For GaInS2 (P-6m2), I need the strain along [1-100] under uniaxial stress that brings the band gap to 1.131 eV, within 0.007 eV. The runs use PBE+D3(BJ) in GPAW. The available settings are -2.25, -1.5, -0.75 and 0 %, and nothing in between.

I begin with 0 % and get 1.036 eV.

Since the first run sat at an extreme setting and gave too low a value, only one direction is left to search. The next run used -1.5 %. It gave 1.131 eV. That meets the target of 1.131 eV, and I end the search.